This search looks for the pressure that brings the minimum direct gap of AlInO3 (P6_3/mmc) to 2.766 eV, to within 0.008 eV, using PBEsol calculations in VASP. The set of permitted settings is limited to 0, 1.5, 3 and 4.5 GPa.

The first run, at 0 GPa, gives 2.596 eV. Only settings on one side of the first run remain, since that run sat at the end of the range and fell below the target. Running 3 GPa gives 2.711 eV. The last two runs define a straight line that meets the target at about 4.4 GPa. The nearest possible setting, 4.5 GPa, yields 2.766 eV. The result matches the target 2.766 eV within the tolerance, so no further runs are needed.

For reference, the runs described above appear below in the order of execution.

```
pressure (GPa)  minimum direct gap (eV)
0                                 2.596
3                                 2.711
4.5                               2.766
```